Calculations with PET-MAD-S 1.6 in UPET 0.3.1 are used to determine the pressure at which the lattice parameter b of W3Si5Ge (Fmm2) equals 13.49 Å, within 0.02 Å. Calculations can be carried out at the following settings only: 0, 4, 8, 12 and 16 GPa.

The first run, at 0 GPa, gives 13.66 Å. The next setting is fixed by the observation that pressure usually shortens the lattice parameters. As the present value is too high, the run is made at 4 GPa. It gives 13.56 Å. Drawing a straight line through the two most recent results places the target at about 6.8 GPa. The calculation is carried out at 8 GPa, the setting closest to this, giving 13.48 Å. The required value, 13.49 Å, is reproduced within the tolerance, and the search is concluded.